### Finding the strain along [0001] under uniaxial stress that gives TaNbN2 (P-6m2) a chosen transverse strain

We want to find the strain along [0001] under uniaxial stress at which TaNbN2 (P-6m2) has a transverse strain of -0.34 %, within 0.03 %. To find it, we use calculations with optB88-vdW, carried out in VASP. Calculations are available only at the following settings: -2, -1, +1 and +2 %.

Our starting point is -1 %, which gives 0.18 %. The value so far is too high. Since a crystal that is stretched in one direction usually shrinks across it, the next setting should lie on the side this indicates, so we try +2 %. It gives -0.33 %. That is close enough to -0.34 %, and the search stops after two runs.